# Searching crystals of three elements for a target minimum direct gap

Which of 14 crystals of three elements has a minimum direct gap of 3.1 eV, within 0.2 eV? We calculate the minimum direct gap for one candidate at a time with HSE06+D3(BJ)-ATM in the unnamed code. Structure relaxation was done separately, with r2SCAN, before these runs.

Each candidate's mean atomic mass is already available. The table lists it.

\begin{tabular}{lrr}
\hline
candidate & structure & mean atomic mass (u) \\
\hline
GaInO3 & C2/m & 46.5 \\
LaClO & P4/nmm & 63.5 \\
MgZn2Te3 & Imm2 & 89.6 \\
Ca3SiTe & P-6m2 & 55.2 \\
CaTiO3 & Amm2 & 27.2 \\
Ga3AlAs4 & P-43m & 67.0 \\
Zn4SeS3 & Pm & 54.6 \\
NbVO5 & Cm & 32.0 \\
K6Si2O7 & P2\_1/c & 26.9 \\
HfTeS & R3m & 112.7 \\
CaTiO3 & R3m & 27.2 \\
CaTiO3 & P4mm & 27.2 \\
ZrHfO4 & I-4m2 & 55.6 \\
MoTeS & R3m & 85.2 \\
\hline
\end{tabular}

Among crystals of three elements, a higher mean atomic mass has mostly gone with a smaller minimum direct gap in earlier results. The search uses this to choose candidates. The search begins with Ga3AlAs4, which gives 1.6 eV. The result falls short of the target. We pick a crystal with a lower mean atomic mass, GaInO3 at 46.5 u, and obtain 3.2 eV. This crystal is the one that was looked for, and the search ends.